Here we search 11 crystals of space group P3m1 that contain phosphorus for a density of 4.82 g/cm³, to within 0.10 g/cm³. Each candidate is calculated in turn with PET-OMat-S, using UPET 0.3.1. The table below gives the known mean atomic mass of each candidate.

\begin{tabular}{lr}
\hline
candidate & mean atomic mass (u) \\
\hline
VMoP2 & 52 \\
Ta2ReMoP4 & 96 \\
B3AsPN & 25 \\
GaBiAsP & 96 \\
Ga3In3Sb2P4 & 77 \\
InB3P2N2 & 30 \\
Ga2InAsP2 & 65 \\
AlB2P3 & 24 \\
Al3In3As5P & 69 \\
AlIn2P2N & 55 \\
MnCrGeP & 53 \\
\hline
\end{tabular}

Among crystals of space group P3m1 that contain phosphorus, a higher mean atomic mass has mostly gone with a higher density in earlier results. That is used here to pick candidates.

Candidate one is Ga2InAsP2, and it gives 4.57 g/cm³.

That is too low, so a crystal with a higher mean atomic mass is next: Al3In3As5P, whose mean atomic mass is 69 u. It gives 4.44 g/cm³.

Here the rule of thumb fails: Al3In3As5P lands further from the target. Mean atomic mass is clearly only part of the picture. The search continues. Since the value falls short, we turn to Ga3In3Sb2P4, with a higher mean atomic mass of 77 u. The result is 4.79 g/cm³.

That matches 4.82 g/cm³ closely enough, so this crystal is the one.